I ask which of 14 crystals of space group Cm has a formation energy of -0.748 eV/atom, within 0.070 eV/atom, and calculate the formation energy one candidate at a time with PBEsol in VASP. For guidance, the table below gives the known mean atomic mass of each candidate.

\begin{tabular}{lr}
\hline
candidate & mean atomic mass (u) \\
\hline
Y3Al2GaIn2N8 & 45.8 \\
ZrTiN2 & 41.8 \\
Sc2GaB3N6 & 23.0 \\
Li4VInO6 & 24.1 \\
Mg2Cd6TeSe4S3 & 78.9 \\
Co2Ni4PtIrSi8 & 60.3 \\
CsLiMoO4 & 42.8 \\
Al3GaIn2As3P3 & 58.2 \\
Mg5HgSe5S & 62.4 \\
SrHfNb2O8 & 48.3 \\
Sn4Pb2TeSe2S3 & 105.9 \\
Ga4In2As5P & 76.2 \\
In4SbAs2P & 95.2 \\
HfNbAs4 & 95.2 \\
\hline
\end{tabular}

Since earlier results for crystals of space group Cm mostly pair a higher mean atomic mass with a higher formation energy, I use the mean atomic mass to pick which candidate to try.

Y3Al2GaIn2N8 is calculated first and gives -0.882 eV/atom. Too low. A crystal with a higher mean atomic mass comes next, namely SrHfNb2O8 at 48.3 u, which gives -3.033 eV/atom. Contrary to the rule of thumb, SrHfNb2O8 lies further from the target, which shows that the mean atomic mass alone does not decide the outcome. Since the value is too low, the next candidate should have a higher mean atomic mass. I take Sn4Pb2TeSe2S3 (105.9 u), which yields -0.441 eV/atom. The result exceeds the target. I therefore choose HfNbAs4, whose mean atomic mass is lower at 95.2 u, and obtain -0.622 eV/atom. Too high. A crystal with a lower mean atomic mass comes next, namely Mg2Cd6TeSe4S3 at 78.9 u, which gives -0.719 eV/atom. The value agrees with -0.748 eV/atom within the tolerance, so this crystal is the answer to the search.